The aim is to find the pressure at which the change in volume per atom of Zn2SeS (P3m1) reaches -1.407 %, within 0.100 %. Calculations with PBEsol in VASP are used to answer this. Runs can be performed at 0.5, 1, 1.5 and 2 GPa, and at no settings in between.

At 1.5 GPa, the first calculation gives a value of -1.989 %. This is too low, and a single run does not show which direction to go, so a second run is made at 0.5 GPa. It gives -0.672 %. A linear estimate from the last two results places the target near 1.06 GPa, so the next run is at 1 GPa, the closest available setting. It yields -1.344 %. The result lies within the tolerance, and the search is complete after three runs.